**Search for the strain along [001] under uniaxial stress that gives TiN (rock salt) a target volume per atom**

The question is at which strain along [001] under uniaxial stress the volume per atom of TiN (rock salt) reaches 9.489 Å³, within 0.010 Å³. Calculations with PBE+D3(BJ)-ATM in the unnamed code answer it. Only the settings -2, -1, 0, +1 and +2 % are available for runs.

The search starts at 0 %. The result is 9.355 Å³.

Status: the value is too low. Known relation: stretching a crystal usually gives it more volume. Next setting: +2 %. Result: 9.487 Å³.

The tolerance is met. The search concludes with two runs in total.